Which of 12 crystals that contain gallium has a minimum direct gap of 1.39 eV, within 0.10 eV? The minimum direct gap is calculated for one candidate at a time with LDA in FLEUR. Structures had previously been relaxed with r2SCAN.

The mean atomic mass of each candidate is already known:

| candidate | mean atomic mass (u) |
|---|---|
| GaAlN2 (P3m1) | 31.18 |
| Zn2GaIn3O8 (R-3m) | 48.07 |
| GaTlSe2 (I4/mcm) | 108.01 |
| YGaN2 (P3m1) | 46.66 |
| AlGaBN3 (P3m1) | 24.92 |
| Ga2AsP (P-4m2) | 61.34 |
| ScAlGa2N4 (Cmmm) | 33.43 |
| Ga4As3P (Amm2) | 66.83 |
| AlGa2SbAs2 (Imm2) | 73.01 |
| Ga2O3 (Pbcn) | 37.49 |
| GaAlN2 (I-42d) | 31.18 |
| AlGaCu2S4 (I-42m) | 44.00 |

Earlier results for crystals that contain gallium show that those with a higher mean atomic mass mostly have a smaller minimum direct gap, which guides the choice of candidates.

For Ga2O3, the first candidate, the minimum direct gap comes out as 2.60 eV. Too high, so the search turns to a higher mean atomic mass, choosing Ga2AsP (61.34 u), which gives 0.87 eV. A straight line through the last two results puts the target at a mean atomic mass of about 54.17 u. Of those left, Zn2GaIn3O8 comes nearest (48.07 u) and gives 1.42 eV. This crystal is therefore the one sought, and the search ends.